At which pressure does the lattice parameter c of Cu3Rh (Cmme) reach 17.028 Å, within 0.020 Å? Calculations with PBEsol in GPAW 26.7.0 answer this. Calculations are available only at the following settings: 0, 2, 4 and 6 GPa.

Starting at 2 GPa, the run gives 16.978 Å. So far the result is too low. It is known that pressure usually shortens the lattice parameters. The search therefore continues with 0 GPa and obtains 17.057 Å. Between the neighbouring settings 0 GPa and 2 GPa the result passes the target value of 17.028 Å, but neither lies within the tolerance. The best available setting is 0 GPa, which gives 17.057 Å. Interpolating linearly puts the target at about 0.7 GPa.